Finding the right share of Ga replaced by Al for a chosen volume per atom in GaN (zinc blende)

At which share of Ga replaced by Al does the volume per atom of GaN (zinc blende) reach 10.801 Å³, to within 0.050 Å³? Calculations with r2SCAN in the unnamed plane-wave code can answer that. The search is confined to 0, 37.5, 50, 75 and 100 %, as these are the only settings at which runs can be made.

To begin with, a calculation at 75 % yields 10.657 Å³. With the value too low and no direction yet known, the next calculation goes to 37.5 %. It returns 11.011 Å³. The last two points, joined by a straight line, suggest about 60 %. Taking the nearest setting, 50 %, the result is 10.891 Å³. No available setting hits the target. Between the neighbouring settings 50 % and 75 %, the results bracket 10.801 Å³ without either being close enough. Of the pair, 50 % comes nearest, at 10.891 Å³. Drawing a straight line between the two results suggests the target would be met at about 60 %.